Target lattice parameter c of InP (wurtzite): scan in share of P replaced by As

For InP (wurtzite), the share of P replaced by As is varied until the lattice parameter c is within 0.0100 Å of 7.1043 Å. All runs use PET-OMat-S in UPET 0.3.1. Runs exist for 0, 25, 50, 75 and 100 % only. Other settings are not covered.

The search starts at 0 %, which gives 6.8963 Å. 50 % is run second. The first run used an extreme setting and gave too low a value, which leaves only settings on one side. The value for 50 % is 7.0324 Å. Fitting a straight line to the last two results puts the target near 76 %. The run at 75 %, the closest available setting, gives 7.1035 Å. That lies within the tolerance, so no further runs are made.